### Which of the crystals that contain platinum has the wanted maximum atomic spin moment

Which of 10 crystals that contain platinum has a maximum atomic spin moment of 2.46 μB, within 0.07 μB? We calculate the maximum atomic spin moment for one candidate at a time with revPBE in SIESTA. All crystal structures had been relaxed with PBEsol before these calculations.

The table below shows the density of states near the Fermi level of each candidate, as found in earlier calculations.

| candidate | DOS within 0.2 eV of the Fermi level (states/eV per atom) |
|---|---|
| CoCu2Pt3 (P3m1) | 0.72 |
| AlCo2Pt (Pmmm) | 1.18 |
| Fe3Pt (Cu3Au type) | 1.05 |
| Fe5Ni2Pt3 (P4/mmm) | 0.70 |
| MnCoPt2B2 (Cm) | 0.70 |
| NiPt (R-3m) | 1.41 |
| Fe3CoNiPt (P4mm) | 0.88 |
| Co3Ni3Pt2 (Pm) | 1.11 |
| Fe2PdPt (Pmmm) | 0.63 |
| Co3Ni3Pt (R3m) | 1.23 |

Earlier results for crystals that contain platinum link the two properties: a higher density of states near the Fermi level usually means a smaller maximum atomic spin moment. We use this to choose.

Starting with NiPt, we obtain 0.80 μB.

Since the value is too low, the next candidate has a lower density of states near the Fermi level. That is Fe3CoNiPt, with 0.88 states/eV per atom. Its result is 2.80 μB.

With a straight line through the last two results, we expect the target near a density of states near the Fermi level of 0.97 states/eV per atom. We take Fe3Pt (1.05 states/eV per atom) and get 2.72 μB.

This lies above the target. We move to a higher density of states near the Fermi level and pick Co3Ni3Pt2 (1.11 states/eV per atom). It gives 1.82 μB.

The search ends without a match. By the results so far and the search rule, the wanted crystal should have a density of states near the Fermi level between 1.05 states/eV per atom and 1.11 states/eV per atom. No untried candidate lies in that range. The closest result was Fe3Pt's, at 2.72 μB.